Objective: a mean nearest-neighbour distance of 2.590 Å ± 0.001 Å for Ge2Sn2Se7S (Cm), reached by adjusting the strain along [001] under uniaxial stress. Method: PBE+D3(BJ), run in GPAW. The available settings are limited to 0, +1, +2 and +3 %, and no runs are possible in between.

Starting at 0 %, the result is 2.584 Å.

Status: the value is too low. It is known that stretching a crystal usually moves its atoms apart. Setting +1 % lies on the side this indicates, and its result is 2.590 Å.

The search ends here, since the result is close enough to the target. Total: two runs.